The strain along [110] under uniaxial stress at which the uniaxial stress of AlAs (zinc blende) reaches −3.3 GPa within 0.3 GPa is sought. It is determined by PBEsol calculations with VASP. Only -3, -1.5, +1.5 and +3 % are supported as settings for new runs.

Starting at +1.5 %, the result is 1.5 GPa.

It is known that more stretching needs more tensile stress. With the current value too high, −1.5 % was therefore chosen next, and −1.6 GPa was obtained.

The linear estimate based on the last two runs is −3.1 %. Taking the nearest available setting, −3 %, yields −3.4 GPa.

The target of −3.3 GPa is thus met within the tolerance, and the search is concluded after three runs.

The runs are summarised in the following table, in order of execution.

| strain (%) | uniaxial stress (GPa) |
|---|---|
| 1.5 | 1.5 |
| −1.5 | −1.6 |
| −3 | −3.4 |